Biaxial strain in the (001) plane and the minimum direct gap of Mg5ZnO6 (C2/m)

We seek the biaxial strain in the (001) plane at which Mg5ZnO6 (C2/m) has a minimum direct gap of 3.82 eV, within 0.01 eV. The answer comes from PBE calculations in ABINIT. The calculations can be done at -3, -2, -1 and 0 % only.

A first run at −2 % gives 3.91 eV. This lies above the target. To learn which way to go, a second run follows at 0 %. It yields 3.71 eV. By a linear estimate from the last two runs, the target lies near −1.1 %. The closest setting is −1 %. Its result is 3.82 eV. The value falls within the tolerance. The search took three runs in all.

The table shows the full set of runs in their original order.

| strain (%) | minimum direct gap (eV) |
|---|---|
| −2 | 3.91 |
| 0 | 3.71 |
| −1 | 3.82 |